This entry searches for the pressure at which SnGeSiC (P3m1) has a density of 5.29 g/cm³, within 0.04 g/cm³. All runs use PBE in CP2K. Runs are available only at 0, 4, 8, 12 and 16 GPa.

Starting at 0 GPa gives 5.01 g/cm³.
The value so far is too low. Since pressure raises the density, the next setting is 4 GPa. It gives 5.26 g/cm³.
This is within the tolerance. The search ends.